We want to find, among 11 crystals of space group Imm2 that contain arsenic, one with a band gap of 1.45 eV (within 0.07 eV). Each candidate is calculated in turn using r2SCAN in GPAW 26.7.0. Before these calculations, the structures had been relaxed with a different method, PBE. Each candidate's mean atomic mass is known beforehand and shown below.

```
candidate    mean atomic mass (u)
Al3SbAs2                     58.8
Ga2InAsP2                    65.2
Al5As2P3                     37.8
Al3Ga2As3P2                  50.7
Nb2AsP                       72.9
Ga5AsP4                      54.7
TaNbAsP                      94.9
Al2GaAsP2                    43.4
In3Sb2As                    110.5
Ga2SbAsP2                    66.3
Ga3As2P                      65.0
```

To choose the next candidate, it helps that for crystals of space group Imm2 that contain arsenic a higher mean atomic mass has mostly gone with a smaller band gap in earlier results.

1. First up is Al5As2P3, and its band gap is 1.81 eV.
2. Too high, so the next choice is Al3Ga2As3P2, whose mean atomic mass is higher at 50.7 u. The result is 1.69 eV.
3. Fitting a straight line to the last two results suggests a mean atomic mass of about 76.5 u. Among the remaining candidates, Nb2AsP (72.9 u) is nearest, and it gives 0.00 eV.
4. The linear estimate from the last two results is a mean atomic mass of roughly 53.9 u. Ga5AsP4, with 54.7 u, is the closest of those left, and its result is 1.75 eV.
5. A linear estimate based on the last two results points to a mean atomic mass of around 57.8 u. I took Al3SbAs2, whose mean atomic mass of 58.8 u is closest, and got 1.43 eV.

With this result the crystal counts as a match for 1.45 eV, and no further candidates need to be checked.